### Crystals of three elements: selection by mean nearest-neighbour distance

This entry seeks a crystal with a mean nearest-neighbour distance of 1.7346 Å, within 0.0400 Å, among 11 crystals of three elements. Each candidate is calculated in turn with MACE-MPA-0+D3(BJ), using MACE 0.3.16. The candidates and their known mean atomic masses are listed here.

| candidate | structure | mean atomic mass (u) |
|---|---|---|
| TiSi4C5 | R3m | 22.03 |
| GePbAs2 | Cm | 107.42 |
| AlInO3 | R32 | 37.96 |
| Zn2TeS | R3m | 72.60 |
| Lu2Si2O7 | P2_1/m | 47.10 |
| NbBiO4 | P-1 | 60.98 |
| Zn2SO4 | P2/c | 32.40 |
| ZnPbO3 | C2/m | 64.12 |
| Sb4Te5Se | P2/m | 120.40 |
| Zr3HfS8 | Amm2 | 59.05 |
| ZrSiO4 | P2 | 30.55 |

Earlier results for crystals of three elements show that those with a higher mean atomic mass mostly have a larger mean nearest-neighbour distance. This guides the choice of candidate.

For GePbAs2, the first candidate, the mean nearest-neighbour distance comes out at 2.6038 Å.

With the result above the target, Lu2Si2O7 follows, having a mean atomic mass of 47.10 u, which is lower. Its result is 1.7211 Å.

With the target of 1.7346 Å met within the tolerance, the search ends here, after two runs, with this crystal.